The question for MnFePd6 (Fm-3m) is which biaxial strain in the (001) plane puts its density at 10.83 g/cm³, allowing 0.02 g/cm³ either way. We find out with PBEsol calculations in Quantum ESPRESSO. Only the settings -1.5, 0, +1.5 and +3 % were available for the calculations.

We start at 0 %, which gives 10.94 g/cm³. The value so far is too high. Since stretching a crystal usually lowers its density, the next setting should lie on the side that corrects this, so we try +3 %, which gives 10.74 g/cm³.

The straight line through the last two points meets the target at roughly +1.6 %. At +1.5 %, the closest available setting, the result is 10.84 g/cm³. With this result inside the tolerance, we can stop the search.